The aim is to identify, among 13 crystals of space group C2/m that contain silicon, one with a mean nearest-neighbour distance of 2.338 Å within 0.030 Å. The candidates are calculated one after the other with PBEsol in GPAW 26.7.0. The candidates are listed below together with their mean atomic mass, which is already known.

| candidate | mean atomic mass (u) |
|---|---|
| Zr2HfCo6Si6 | 58.87 |
| TaMoSi2Ge2 | 79.72 |
| Si7Sn | 39.41 |
| HfSi3O8 | 32.56 |
| Si3Sn2 | 64.33 |
| CdSiO3 | 37.70 |
| VMnSi4 | 36.37 |
| Si5Ge | 35.51 |
| Si3C2 | 21.66 |
| Si3Pb2 | 99.73 |
| NbW2Si4Ge2 | 79.80 |
| Co3NiSi8 | 38.35 |
| Si3Ge2 | 45.90 |

Earlier results for crystals of space group C2/m that contain silicon show that those with a higher mean atomic mass mostly have a larger mean nearest-neighbour distance. This is used to guide the choice of candidates.

1. The calculation is first performed for Si3Pb2, yielding a mean nearest-neighbour distance of 2.479 Å.
2. A crystal with a lower mean atomic mass is needed because the last value is too high. The choice falls on NbW2Si4Ge2 (mean atomic mass 79.80 u), which gives 2.626 Å.
3. Against the expectation from the rule of thumb, the value for NbW2Si4Ge2 lies further from the target. It follows that the mean atomic mass is not all that matters, and further candidates are examined. A crystal with a lower mean atomic mass is needed because the last value is too high. The choice falls on Zr2HfCo6Si6 (mean atomic mass 58.87 u), which gives 2.351 Å.

With this, the crystal that was sought has been found.